## Minimum direct gap screening across crystals of space group I-4 that contain oxygen

Question: which of 11 crystals of space group I-4 that contain oxygen has a minimum direct gap of 5.120 eV, within 0.100 eV? Minimum direct gap was calculated one candidate at a time with HSE06@PBE in GPAW. Before these calculations, all crystal structures were relaxed with PBEsol. Candidates with their known mean atomic mass:

| candidate | mean atomic mass (u) |
|---|---|
| SiPbO4 | 50 |
| BiAsO4 | 58 |
| WMoPb2O8 | 69 |
| YNbGe2O8 | 38 |
| Zr2HfSiO8 | 43 |
| Zr2HfGeO8 | 47 |
| AgAuRe2O8 | 67 |
| RbLaAu4O8 | 81 |
| Al2AsPO8 | 24 |
| BaZrHfPbO6 | 71 |
| HfZn4SiO8 | 43 |

The choice is guided by earlier results for crystals of space group I-4 that contain oxygen, where a higher mean atomic mass mostly came with a smaller minimum direct gap.

WMoPb2O8 first: 4.156 eV.

The result is too low. SiPbO4, whose mean atomic mass is 50 u and so lower, gives 3.946 eV.

SiPbO4 goes the wrong way relative to the trend. Mean atomic mass alone does not decide the outcome. Since the value is too low, a lower mean atomic mass is needed. YNbGe2O8, with 38 u, gives 5.052 eV.

This crystal meets the target within the tolerance. Total: three runs.